The candidates are 10 crystals that contain tellurium. The goal is a minimum direct gap of 0.86 eV, within 0.07 eV. Each candidate is calculated separately with r2SCAN in GPAW 26.7.0. The crystal structures were relaxed beforehand with PBEsol. The following table lists the mean atomic mass of the candidates, which is already known.

```
candidate   structure  mean atomic mass (u)
NaBiTeSe          R3m                109.64
GeSnTe2            Cm                111.63
BaAuTeF        P4/nmm                120.22
KFeTe2           C2/c                 87.54
Tl3SbTe3          R3m                159.67
BaCuTeF        P4/nmm                 86.87
Mg6TeSe3S2       P3m1                 47.87
ZnHgTeSe         P3m1                118.14
RbYTe2           R-3m                107.39
BaAgTeF        P4/nmm                 97.95
```

In earlier results for crystals that contain tellurium, the mean atomic mass and the minimum direct gap mostly move in opposite directions. Candidates with a higher mean atomic mass are therefore expected to have a smaller minimum direct gap. This guides the choice.

1. The first candidate is NaBiTeSe. Its minimum direct gap comes out as 1.77 eV.
2. This result is too high. The next candidate therefore has a higher mean atomic mass. It is Tl3SbTe3, with a mean atomic mass of 159.67 u. Its result is 0.47 eV.
3. Since the value is too low, the next crystal needs a lower mean atomic mass. BaAuTeF has a mean atomic mass of 120.22 u. Its calculated value is 0.87 eV.

The target of 0.86 eV is met by this crystal. The search stops after three runs.